The aim was to find the thickness of a film with (001) faces at which SiGeN2O (P2_1) attained a band gap of 2.70 eV within 0.02 eV. Calculations were performed with PBE in VASP. The geometries were taken from an earlier relaxation with PBEsol. Only the settings 4.8, 9.6, 14.4 and 19.2 Å were available for the calculations.

A first calculation was performed at 19.2 Å and yielded 2.82 eV. With the first result too high at an end of the available range, all remaining candidates lay on a single side. 14.4 Å was tried next and gave 2.79 eV. The previous step moved toward the target without reaching it. A run further along, at 9.6 Å, yielded 2.70 eV. The result was accordingly accepted as matching the target of 2.70 eV, and the search was stopped.

For reference, the complete set of runs is tabulated below in the order of execution.

```
thickness (Å)  band gap (eV)
19.2                    2.82
14.4                    2.79
9.6                     2.70
```